The question is at which biaxial strain in the (001) plane the density of MnAu2 (I4/mmm) reaches 14.71 g/cm³. A tolerance of 0.02 g/cm³ is allowed. Calculations with PET-OMat-S in UPET 0.3.1 answer it. The available settings are 0, +0.8, +1.6 and +2.4 %. No others can be used.

First run: at +2.4 %, the value is 14.41 g/cm³. The value so far is too low. We know that stretching a crystal usually lowers its density. The next setting is therefore +1.6 %. It gives 14.53 g/cm³.

The value moved toward the target but fell short of it. We go further, to +0.8 %. The result is 14.63 g/cm³. From the last two runs, a straight line gives about +0.16 %. We take 0 %, the nearest setting. It returns 14.72 g/cm³. This matches the target of 14.71 g/cm³ within the tolerance. The search ends after four runs.

Below is the complete list of runs, in the order in which they were done.

| strain (%) | density (g/cm³) |
|---|---|
| 2.4 | 14.41 |
| 1.6 | 14.53 |
| 0.8 | 14.63 |
| 0 | 14.72 |